This section seeks the biaxial strain in the (001) plane that brings the density of SnPbO2 (Cmc2_1) to 7.752 g/cm³ within 0.020 g/cm³, using a series of rev-vdW-DF2 calculations in VASP. The set of settings at which calculations were possible is limited to 0, +1.5, +3 and +4.5 %.

At 0 %, the initial run yields 8.150 g/cm³. The value obtained so far is too high. Since stretching a crystal usually lowers its density, the next run uses +1.5 %, which gives 8.010 g/cm³.

On a linear estimate from the last two points, the target should be reached at roughly +4.3 %. At +4.5 %, the nearest setting available, the calculation gives 7.764 g/cm³. Since this agrees with the target of 7.752 g/cm³ to within the tolerance, the search concludes after three runs.